I ran PBE in VASP to find the biaxial strain in the (001) plane at which ScTaB4 (Pmmm) reaches a density of 7.95 g/cm³. The tolerance was 0.01 g/cm³. The runs are limited to -1.5, -1, -0.5 and 0 %.

I started at 0 %. That gives 7.89 g/cm³. Right now the value is too low. Since stretching a crystal usually lowers its density, I moved to -0.5 %. The value there is 7.96 g/cm³. This one is within the tolerance. The search is finished.